Calculations with UPET, using PET-OMAD-S, are employed to determine the share of Cd replaced by Mg at which the mean nearest-neighbour distance of Cd (hcp) equals 3.0402 Å to within 0.0100 Å. Calculations are, however, available only at 0, 66.7, 83.3 and 100 %, so the answer must be drawn from these settings alone.

The calculation at 83.3 % returns 3.0972 Å. The result lies above the target, but one run cannot indicate the direction to move. A second run at 0 % gives 2.9557 Å. On a linear estimate, the target should be met at approximately 50 %. The closest setting on offer is 66.7 %, and there the result is 3.0335 Å. The result lies within the tolerance, so no further runs are needed.